Finding which of the 9 crystals that contain zinc has a maximum zone-centre phonon frequency without LO shift of 200 cm⁻¹, within 20 cm⁻¹, meant calculating the candidates one after the other, which I did with r2SCAN in the unnamed code.

For each candidate, the volume per atom is known from earlier calculations. Here they are:

| candidate | structure | volume per atom (Å³) |
|---|---|---|
| Cu2ZnSnS4 | P-42m | 19.81 |
| ZnNi2Ge | Heusler | 11.80 |
| Mn2ZnO6 | P-31m | 9.63 |
| TiZnCu2S4 | I-42m | 18.82 |
| Na2Zn | I4/mcm | 26.13 |
| MgZn5Se6 | Pmm2 | 23.30 |
| ZnSnO3 | C2/m | 12.20 |
| Zn2GaAgTe4 | I-42m | 29.60 |
| Zn2CdHgS4 | P3m1 | 22.52 |

Earlier results for crystals that contain zinc show that those with a larger volume per atom mostly have a lower maximum zone-centre phonon frequency without LO shift, and I used this to guide the choice.

For Mn2ZnO6, the first one I calculated, the result was 653 cm⁻¹. Since the result was above the target, I moved to Na2Zn, with a larger volume per atom of 26.13 Å³, and got 229 cm⁻¹. A straight line through the last two results puts the target at a volume per atom of about 27.26 Å³. Of the crystals left, Zn2GaAgTe4 comes nearest, at 29.60 Å³, and it gave 205 cm⁻¹. That makes this crystal the one being looked for, and the search stops here.